Calculations with PET-MAD-S 1.6 in UPET show at which biaxial strain in the (100) plane the in-plane stress of WMo3N4 (C2/m) comes to 10.71 GPa, within 1.00 GPa. The calculations can be done at -2.4, -1.2, +1.2 and +2.4 % only.

First, a run at -2.4 %. It gives -14.24 GPa. The value so far is too low. It is known that more stretching needs more tensile stress. The next run therefore used +1.2 % and gave 5.46 GPa.

A linear estimate from the last two runs points to about +2.2 %. We run the closest setting, +2.4 %, and get 10.69 GPa. The value falls within the tolerance. The search took three runs in all.

The following table gives every run, in the order of calculation.

| strain (%) | in-plane stress (GPa) |
|---|---|
| -2.4 | -14.24 |
| 1.2 | 5.46 |
| 2.4 | 10.69 |